# Matching a set maximum zone-centre phonon frequency without LO shift within a group of crystals of space group R3m

Among 13 crystals of space group R3m, one with a maximum zone-centre phonon frequency without LO shift of 309.88 cm⁻¹ (tolerance 30.00 cm⁻¹) is sought. Each candidate is calculated in turn with PET-MAD-S 1.6 in UPET. Known volumes per atom of the candidates, from earlier calculations:

| candidate | volume per atom (Å³) |
|---|---|
| TaSi4C5 | 11.1 |
| Al2GaIn2P5 | 22.5 |
| HfSiC2 | 13.1 |
| NaAsIN | 19.8 |
| AlSbAsN | 20.6 |
| InBN2 | 10.5 |
| AlCuTe2 | 27.5 |
| AlInP2 | 23.0 |
| ScAl2InN4 | 10.1 |
| ZrNbC | 15.7 |
| Ga3In2Sb5 | 31.4 |
| Si12GeSn | 21.3 |
| Cd3Pt2Sn | 21.8 |

Guide: for crystals of space group R3m, earlier results show a lower maximum zone-centre phonon frequency without LO shift mostly where the volume per atom is larger.

TaSi4C5 comes first and yields 869.32 cm⁻¹. Above the target, so a larger volume per atom is needed: AlInP2, at 23.0 Å³, gives 413.42 cm⁻¹. Linear estimate from the last two results: volume per atom about 25.7 Å³. Closest remaining: AlCuTe2 at 27.5 Å³, result 373.33 cm⁻¹. To come down, the search turns to a larger volume per atom: Ga3In2Sb5 (volume per atom 31.4 Å³) yields 215.44 cm⁻¹. Result: none found. The results so far and the search rule place the wanted volume per atom between 27.5 Å³ and 31.4 Å³, but no untried candidate lies in that range. Closest: AlCuTe2, with 373.33 cm⁻¹.